The task was to identify, among 10 crystals that contain arsenic, a crystal with a transverse speed of sound of 3.03 km/s ± 0.04 km/s. I calculated candidates one by one using PET-OMat-S+D3(BJ) in UPET.

From earlier calculations I already have the mean nearest-neighbour distance for every candidate, as shown in the following table.

| candidate | structure | mean nearest-neighbour distance (Å) |
|---|---|---|
| CsZnAs | P-6m2 | 2.908 |
| AlIn3Sb3As | R3m | 2.641 |
| Ga2AsP | Pmn2_1 | 2.381 |
| Ga12BiSb2As3P6 | P1 | 2.410 |
| Al2GaAs3 | Cc | 2.455 |
| Hf3Si3As8 | C2 | 2.466 |
| Al3In3Bi3As2P | Cm | 2.538 |
| Al3SbAs2 | C222 | 2.499 |
| In8As5P3 | Pm | 2.588 |
| MgCdSn2As4 | I-4 | 2.614 |

To choose among the candidates, I rely on earlier results for crystals that contain arsenic, which show that those with a larger mean nearest-neighbour distance mostly have a lower transverse speed of sound.

I began with Ga12BiSb2As3P6, whose transverse speed of sound I calculated as 2.68 km/s.

To bring the value up, I picked Ga2AsP, with a smaller mean nearest-neighbour distance (2.381 Å), and got 3.06 km/s.

This is the crystal the search was meant to find, and no further candidates need checking.